Using SevenNet-0 in SevenNet, we look for the biaxial strain in the (0001) plane at which the volume per atom of Hf2FeNiO6 (R3) equals 12.02 Å³ to within 0.02 Å³. We can run the calculation at 0, +1.5, +3 and +4.5 %, and at no other setting.

At 0 %, the first calculation gives 11.86 Å³.

The result so far is too low, and stretching a crystal usually gives it more volume. On that basis the search continues with +3 %, which returns 12.18 Å³.

From the last two runs, a linear estimate gives about +1.5 %. At +1.5 %, the nearest available setting, the result is 12.02 Å³.

That is close enough to the target of 12.02 Å³, and the search stops after three runs.

The table below lists all of the runs described above, in the order in which they were made.

```
strain (%)  volume per atom (Å³)
0                          11.86
3                          12.18
1.5                        12.02
```